Here the question is which of 15 crystals of four elements reaches an elastic constant C13 of 28.79 GPa within 5.00 GPa, answered by calculating one candidate at a time with PBE in the unnamed code. Listed below is the volume per atom for each candidate, as known from earlier calculations.

| candidate | structure | volume per atom (Å³) |
|---|---|---|
| Pb4TeSeS2 | R3m | 29.76 |
| Lu2Si3N4O3 | P-42_1m | 11.72 |
| Sr3BAsO3 | P6_3/mmc | 20.03 |
| Sr2GaSbO6 | P4/mmm | 12.85 |
| TiNbAl2Ru4 | R-3m | 14.45 |
| AlInCdO4 | R3m | 12.66 |
| RbKCu2O3 | R-3m | 25.44 |
| TaNbAg2O6 | P4/m | 12.47 |
| Li6WSiS8 | P-42m | 27.34 |
| AlInAsP | P3m1 | 24.86 |
| Li2TaAsO6 | R-3 | 9.86 |
| GaInBAs3 | P3m1 | 22.22 |
| LaHf2CuO6 | P4/mmm | 13.80 |
| YSc3AlN5 | R3m | 11.52 |
| AlGaIn5N7 | R3m | 14.65 |

In earlier results for crystals of four elements, a larger volume per atom usually came with a lower elastic constant C13. Candidates were selected with this in mind.

To begin, GaInBAs3 is taken, giving an elastic constant C13 of 34.48 GPa. As the value is above the target, AlInAsP is chosen next for its larger volume per atom of 24.86 Å³, and it gives 31.86 GPa. Hence this crystal is the one being looked for, and no further candidates need to be examined.